Search for the shear strain between [0001] and [11-20] that gives ScAlGaN3 (P3m1) the wanted band gap

For ScAlGaN3 (P3m1), the shear strain between [0001] and [11-20] was sought at which the calculated band gap equals 1.173 eV within 0.009 eV. All runs used PBEsol in ABINIT 10.8.3. At 0, +1.8, +3.6 and +5.4 %, and at no other setting, runs could be performed.

At 0 %, the initial value is 1.299 eV. Here the opening run sat at a limit of the range and came out too high. The search therefore turns to the remaining side, where +1.8 % gives 1.249 eV. A further step in the same direction, to +3.6 %, gives 1.202 eV. Next, +5.4 % is chosen as the available setting nearest to +4.7 %, where a straight line through the last two results meets the target. It gives 1.155 eV. Between the adjacent settings +3.6 % and +5.4 % the results enclose 1.173 eV without either lying within the tolerance. A linear estimate between them gives about +4.7 %. The closest of the computed results is 1.155 eV, obtained for +5.4 %.

Below, the complete set of runs described in this section is given in the sequence in which they were made.

| strain (%) | band gap (eV) |
|---|---|
| 0 | 1.299 |
| 1.8 | 1.249 |
| 3.6 | 1.202 |
| 5.4 | 1.155 |